Determination of the biaxial strain in the (001) plane that yields a target volume per atom in Mo4TeSe7 (Pm)

Using GPAW at the PBE+D3(BJ) level, we search for the biaxial strain in the (001) plane at which the volume per atom of Mo4TeSe7 (Pm) equals 20.7 Å³ within 0.1 Å³. Calculations could be carried out only at 0, +1.5, +3 and +4.5 %.

An initial calculation at 0 % yields 20.2 Å³. The value obtained so far is too low. Since stretching a crystal usually gives it more volume, the next run used +3 %, which gave 21.2 Å³. The straight line through the preceding two runs meets the target at roughly +1.5 %. At the nearest available setting, +1.5 %, the result is 20.7 Å³. With 20.7 Å³ at +1.5 %, the target of 20.7 Å³ is reached after three runs.